# Matching a required density of MoP (WC type) through the biaxial strain in the (11-20) plane

The aim of this part was to find the biaxial strain in the (11-20) plane at which the density of MoP (WC type) reached 7.664 g/cm³, within 0.020 g/cm³. To answer this, calculations were run with HSE06 in the unnamed plane-wave code. Calculations could be done only for the settings -2, -1, 0, +1 and +2 %, and no values between or beyond these were available.

The first run, at 0 %, gave 7.486 g/cm³. At this point the value was too low. From physics, stretching a crystal usually lowers its density. Following this, -2 % was run next and gave 7.669 g/cm³. This met the target of 7.664 g/cm³ within the tolerance, so the search was complete. Interpolating between the runs, exactly 7.664 g/cm³ would have been reached at about -1.95 %.